**Setting the biaxial strain in the (001) plane to obtain a given minimum direct gap for Si3Ge2Sn (Imm2)**

Using r2SCAN in VASP, we determine the biaxial strain in the (001) plane at which Si3Ge2Sn (Imm2) attains a minimum direct gap of 0.287 eV, to within 0.007 eV. We compute this quantity only at -2.4, -1.2, 0, +1.2 and +2.4 %.

Starting at -2.4 %, we obtain a value of 0.363 eV. The search starts at one end of the range, where the value turns out too high. The remaining settings all lie on one side, and the run with -1.2 % returns 0.328 eV. Drawing a straight line through the two latest results places the target at about +0.2 %. At the nearest setting, 0 %, we find 0.292 eV. This run satisfies the tolerance and completes the search.

For reference, the table below gives each run in chronological order.

```
strain (%)  minimum direct gap (eV)
-2.4                          0.363
-1.2                          0.328
0                             0.292
```